Goal: among 10 crystals of two elements, find one whose effective electron mass is 0.196 mₑ, allowing 0.010 mₑ either way. We run LAK in VASP for one candidate at a time. Before these calculations, all structures were relaxed with PBE.

From previous calculations, we already know the band gap of every candidate. They are listed below.

```
candidate  structure  band gap (eV)
Sn3N4           P31c          0.768
MgTe          P6_3mc          3.249
MnO2          P4_2nm          1.074
TeSe5             C2          1.020
MgS           P6_3mc          4.462
SiO2              C2          6.214
MgSe          P6_3mc          3.635
MgO           P6_3mc          4.295
Al2O3           R-3c          7.100
Si3N4         P6_3/m          5.337
```

Earlier results for crystals of two elements show that those with a larger band gap mostly have a larger effective electron mass. We use that to pick the next candidate. The first candidate, SiO2, gives 0.572 mₑ. The result is above the target, so we move to a smaller band gap and try MgSe, at 3.635 eV. It gives 0.232 mₑ. A straight line through the last two results puts the target at a band gap of about 3.362 eV. Of the candidates left, MgTe comes nearest (3.249 eV), and it gives 0.201 mₑ. So this crystal matches within the tolerance, and the search stops here.